The aim is to find, among 12 point defects in crystals that contain tin, one with a gap between filled and empty levels of 0.906 eV, within 0.090 eV. Candidates are calculated one by one with HISS in the unnamed plane-wave code. The table lists the distance to the site's neighbours for each candidate, taken from earlier calculations.

```
candidate     crystal structure                      defect  mean distance to neighbours (Å)
SnPb3Se4                 Pmn2_1  Ge-doped, cell of 32 atoms                           3.0108
SrSnO3                     Imma                     4.17% S                           2.3478
MgSnAsP              I2_12_12_1  Ge-doped, cell of 32 atoms                           2.6579
ZnCuAgSnTe4                 I-4  Ti-doped, cell of 32 atoms                           2.6220
ZnSnAs2                   I-42d  Si-doped, cell of 32 atoms                           2.3859
SiSn6O8                   F-43m                    16.7% Ge                           1.8529
CdAg2SnSe2S2               Fmm2   O-doped, cell of 32 atoms                           2.2673
Zn2Sn2SbAs3                  C2  Cd-doped, cell of 32 atoms                           2.6497
Cu2ZnSnS4                 I-42m  Fe-doped, cell of 32 atoms                           2.3649
CdSnAs2                   I-42d  In-doped, cell of 32 atoms                           2.6140
Cu2ZnSnSe4                  I-4  Li-doped, cell of 32 atoms                           2.4907
CdSiSnO5                   C2/c  Al-doped, cell of 32 atoms                           1.7423
```

In earlier results for point defects in crystals that contain tin, those with a larger distance to the site's neighbours mostly have a smaller gap between filled and empty levels. The choice of candidate follows this trend. The first candidate is Fe-doped Cu2ZnSnS4, with a gap between filled and empty levels of 1.923 eV. Since the result lies above the target, Cd-doped Zn2Sn2SbAs3 comes next, with a larger distance to the site's neighbours of 2.6497 Å. Its value is 0.824 eV. This crystal is the one sought, and the search ends.